The pressure is sought at which the lattice parameter c of W5Mo3 (P2) comes to 5.241 Å, to within 0.004 Å. Runs use PBE with VASP. Calculations are available only at 0, 4, 8, 12 and 16 GPa.

Starting at 0 GPa, the run gives 5.267 Å. The value so far is too high. Since pressure usually shortens the lattice parameters, the next run uses 4 GPa, which gives 5.243 Å. This satisfies the tolerance. No more settings are tried.